**Screening crystals that contain gallium for a crystal with a given minimum direct gap**

Using r2SCAN+D3(BJ) in GPAW, we compute the minimum direct gap of 14 crystals that contain gallium one by one until a candidate reaches 1.316 eV within 0.050 eV. The crystal structures come from a prior relaxation with PBE+D3(BJ). The candidates and their known mean atomic mass are as follows.

<table>
<tr><th>candidate</th><th>structure</th><th>mean atomic mass (u)</th></tr>
<tr><td>Ga2TeSe</td><td>P-6m2</td><td>87</td></tr>
<tr><td>Ga2In2SeS3</td><td>P3m1</td><td>68</td></tr>
<tr><td>Ga7InSe8</td><td>P3m1</td><td>77</td></tr>
<tr><td>GaTe</td><td>P6_3/mmc</td><td>99</td></tr>
<tr><td>GaBAsN</td><td>P-6m2</td><td>42</td></tr>
<tr><td>GaInTe2</td><td>P6_3mc</td><td>110</td></tr>
<tr><td>GaS</td><td>R-3m</td><td>51</td></tr>
<tr><td>AlGa5N6</td><td>P-6m2</td><td>38</td></tr>
<tr><td>GaInSe2</td><td>P-6m2</td><td>86</td></tr>
<tr><td>Ga4In4Se5S3</td><td>P3m1</td><td>77</td></tr>
<tr><td>Ga5InSe4S2</td><td>Cm</td><td>70</td></tr>
<tr><td>AlGa4In3Te8</td><td>P3m1</td><td>104</td></tr>
<tr><td>GaInS2</td><td>P-3m1</td><td>62</td></tr>
<tr><td>Ga3InSe4</td><td>P3m1</td><td>80</td></tr>
</table>

The choice of candidates follows a trend seen in earlier results for crystals that contain gallium. In these, a higher mean atomic mass usually comes with a smaller minimum direct gap.

Our first calculation, for GaS, gives 1.913 eV. The value exceeds the target. We therefore choose Ga3InSe4, whose mean atomic mass is higher at 80 u, and obtain 1.002 eV. A linear estimate from the last two results places the target near a mean atomic mass of 70 u. The nearest remaining candidate, Ga5InSe4S2 with 70 u, yields 1.350 eV. Ga5InSe4S2 meets the target with 1.350 eV, after three runs.